The median optical transition energy of GeCl3 (R-3) is to be brought to 10.954 eV, within 0.007 eV, by a suitable choice of pressure. The calculations use G0W0+BSE in VASP 6.6.1. The calculations start from structures that had been relaxed beforehand with HSE06+D3. Only the settings 0, 1, 2, 3 and 4 GPa are available for runs.

A first run is made at 2 GPa. It gives 10.840 eV. The value is too low, but one run alone does not show the direction. A run at 1 GPa follows and gives 10.865 eV.

The last step went the right way but not far enough, so the next run is at 0 GPa, further on. It gives 10.955 eV. The target, 10.954 eV, is reached within the tolerance, so the search ends.

The table below lists every run described above, in the order in which it was made.

\begin{tabular}{lr}
\hline
pressure (GPa) & median optical transition energy (eV) \\
\hline
2 & 10.840 \\
1 & 10.865 \\
0 & 10.955 \\
\hline
\end{tabular}